# Searching among crystals of the NiAs type for a chosen Fermi velocity

Among 9 crystals of the NiAs type, is there one whose Fermi velocity comes to 4.7 ×10⁵ m/s, within 0.2 ×10⁵ m/s? The Fermi velocity of each candidate is worked out in turn, using r2SCAN in VASP. Each structure had first been relaxed with PBEsol, a separate method from that used for the calculations themselves.

What we do know beforehand is the mean atomic mass of every candidate, as follows.

| candidate | mean atomic mass (u) |
|---|---|
| MnSi | 41.5 |
| MnAs | 64.9 |
| CrSb | 86.9 |
| CuSn | 91.1 |
| VN | 32.5 |
| ZrSe | 85.1 |
| MnP | 43.0 |
| PdSb | 114.1 |
| MnN | 34.5 |

The choice is guided by what earlier results show for crystals of the NiAs type: those with a higher mean atomic mass mostly also have a higher Fermi velocity.

For CrSb, the first crystal calculated, the Fermi velocity is 5.4 ×10⁵ m/s.

To bring the value down, the next choice has a lower mean atomic mass: ZrSe, at 85.1 u, giving 4.6 ×10⁵ m/s.

This is the crystal being sought, so the search ends here.